Screening crystals that contain boron for a given band gap

We search 13 crystals that contain boron for a band gap of 2.452 eV, within 0.200 eV. Each candidate is calculated in turn with r2SCAN in Quantum ESPRESSO. The geometries come from an earlier relaxation with rev-vdW-DF2. The mean atomic mass of each candidate is already known. The table lists it.

```
candidate       mean atomic mass (u)
AlBN2 (Pmmn)                    16.5
AlB2N3 (Fmm2)                   15.1
BN (WC type)                    12.4
AlBN2 (Pmma)                    16.5
Al3B5N8 (Imm2)                  15.4
AlBN2 (P3m1)                    16.5
NiBPN (P-6m2)                   28.6
BN (R3m)                        12.4
AlB2N3 (P3m1)                   15.1
BN (P6_3/mmc)                   12.4
ScB2N3 (P3m1)                   18.1
ScBN2 (P3m1)                    20.9
BN (wurtzite)                   12.4
```

Among crystals that contain boron, earlier results link a higher mean atomic mass to a smaller band gap in most cases. This guides the search. The search begins with AlBN2 (Pmmn), which gives a band gap of 3.844 eV. This lies above the target. We therefore try ScBN2, whose mean atomic mass is higher, at 20.9 u. Its result is 2.648 eV. This is the crystal that was sought.